To find the pressure that brings the maximum zone-centre phonon frequency without LO shift of ZrTi2N3 (P-3m1) to 581 cm⁻¹ (within 1 cm⁻¹), I ran a series of PET-OMat-S calculations with UPET. The settings available are 0, 2.5, 5 and 7.5 GPa. No other values can be run.

At 0 GPa the result is 553 cm⁻¹.

Since the opening run sat at an extreme of the available settings and fell short, there is only one direction left to go. The next choice is therefore 2.5 GPa, which gives 562 cm⁻¹.

A linear estimate from the last two runs says about 7.8 GPa. So the next run is at 7.5 GPa, the nearest available, giving 581 cm⁻¹.

The result is within the tolerance around the target, which ends the search after three runs.